This search concerns W3MoSi7Ge (Cm). We want the biaxial strain in the (001) plane at which its volume per atom is 14.127 Å³, within 0.040 Å³. All runs use r2SCAN in VASP. The available settings are -1.2, 0, +1.2 and +2.4 %. No other values can be used.

At 0 %, the first run gives 13.621 Å³. With +1.2 % we get 13.878 Å³. We chose this setting because the last value was too low and stretching a crystal usually gives it more volume. A linear estimate from the last two runs gives about +2.4 %. The nearest setting available is +2.4 %. There we get 14.141 Å³. The result is within the tolerance. The search is done.